I search for the strain along [100] under uniaxial stress that gives TiTaCo6 (P4/mmm) a density of 10.970 g/cm³, within 0.006 g/cm³. The runs use LDA in GPAW 26.7.0. The available runs cover 0, +1.2, +2.4 and +3.6 %, with nothing in between.

At +2.4 %, the first run comes out at 10.926 g/cm³. At this point the result is too low, and stretching a crystal usually lowers its density. That points to +1.2 %, and the run there gives 10.969 g/cm³. That is within the tolerance, and the search stops here.